Finding the biaxial strain in the (100) plane at which WMoSi4 (Cmmm) reaches a target volume per atom

For WMoSi4 (Cmmm), we searched for the biaxial strain in the (100) plane yielding a volume per atom of 12.957 Å³ within 0.060 Å³, with each run calculated at the LDA level in the unnamed plane-wave code. Runs can be carried out only at -3, -1.5, 0, +1.5 and +3 %, with no intermediate settings.

The search starts at -3 % with a result of 12.460 Å³. So far the value is too low. It is known that stretching a crystal usually gives it more volume, and the search therefore continues with -1.5 %, for which we obtain 12.779 Å³. From a straight line through the last two points, the target should lie at roughly -0.7 %. The run at 0 %, the nearest setting available, yields 13.102 Å³. The target of 12.957 Å³ lies between the results for the neighbouring settings -1.5 % and 0 %, but neither result is within the tolerance. The closer of the two is 0 %, with 13.102 Å³, and a straight line between the two results reaches the target at about -0.7 %.